The question is at which biaxial strain in the (001) plane the density of Zr4TiN5 (C2/m) reaches 6.912 g/cm³, within 0.030 g/cm³. We answer it with PET-OMat-S calculations in UPET. Keep in mind that the calculations are available at -1.5, 0, +1.5 and +3 % and at no other settings.

The first run, at +3 %, gives 6.591 g/cm³. At this point the result is too low. It is known that stretching a crystal usually lowers its density. Following that, the next run uses +1.5 %, and the value there is 6.725 g/cm³. From a linear estimate through the last two points, the target should be reached at roughly -0.6 %. Running at the nearest setting, 0 %, gives 6.859 g/cm³. The direction was right, but the step was too short. The next run, further on at -1.5 %, gives 6.994 g/cm³. This search finds no acceptable setting. The results for the adjacent settings -1.5 % and 0 % lie on either side of 6.912 g/cm³, and both fall outside the tolerance. 0 % is closer, with 6.859 g/cm³. By linear interpolation, the target corresponds to roughly -0.6 %.